We searched for the strain along [100] under uniaxial stress that brought the density of TaNbP2 (Pmm2) to 9.063 g/cm³, to within 0.004 g/cm³, using LDA calculations in VASP. Only a fixed set of settings was available for the simulations: -1, -0.5, 0, +0.5 and +1 %.

The first run, at 0 %, gave 9.039 g/cm³. With the current value too low, the search drew on a basic fact: stretching a crystal usually lowers its density. Following it, the next run was made at -1 % and gave 9.083 g/cm³. A linear estimate from the last two runs put the target near -0.55 %, so the run was made at -0.5 %, the closest setting available. It gave 9.061 g/cm³. That settled it. The result lay within the tolerance, and three runs had been enough.